# Determination of the biaxial strain in the (110) plane required for a target phonon-limited electron mobility at 300 K in Si (diamond)

The aim was to identify the biaxial strain in the (110) plane at which Si (diamond) has a phonon-limited electron mobility at 300 K of 1376.89 cm²/(V s), within 10.00 cm²/(V s). To this end, PBEsol calculations were carried out with Quantum ESPRESSO 7.5. Mobilities combine HSE06 bands (VASP) with GGA electron–phonon couplings (Quantum ESPRESSO). Only the settings 0, +0.75, +1.5 and +2.25 % could be sampled in the calculations.

The first calculation, performed at +0.75 %, yielded 1441.42 cm²/(V s). As the result exceeded the target and one run does not indicate the direction, a second calculation was performed at +1.5 %, yielding 1377.87 cm²/(V s). With this value, the target is reproduced within the tolerance, and the search was terminated.